**Density of WMoSe3S (Cm) as a function of biaxial strain in the (100) plane**

The target is a density of 8.05 g/cm³ for WMoSe3S (Cm), with a tolerance of 0.01 g/cm³. The setting varied is biaxial strain in the (100) plane, and each point is calculated with PET-OMat-S+D3(BJ) in UPET. Runs are restricted to -2.4, -1.6, -0.8 and 0 %, with no intermediate settings possible.

A first calculation at 0 % returns 7.87 g/cm³.
The current value is too low. It is known that stretching a crystal usually lowers its density. Accordingly, -0.8 % comes next and yields 7.96 g/cm³.
A straight line through the two latest results crosses the target at roughly -1.60 %. With -1.6 % as the nearest available setting, the run gives 8.05 g/cm³.
This meets the target: at -1.6 % the value is 8.05 g/cm³, after three runs.